Here we search for the thickness of a film with (010) faces that gives NiPdSi (Amm2) a mean nearest-neighbour distance of 2.3192 Å, within 0.0008 Å. Each run is a calculation with PBEsol in the unnamed plane-wave code. The available settings are 5.6, 11.2, 16.9 and 22.5 Å, and runs can only be done at these values.

The first run, at 5.6 Å, gives 2.3117 Å. Here is what we know so far: the first run used the end of the range, and its value is too low. The remaining settings all lie on one side of it. Trying 11.2 Å next, we get 2.3192 Å. That is close enough to the target of 2.3192 Å, so the search stops here after two runs.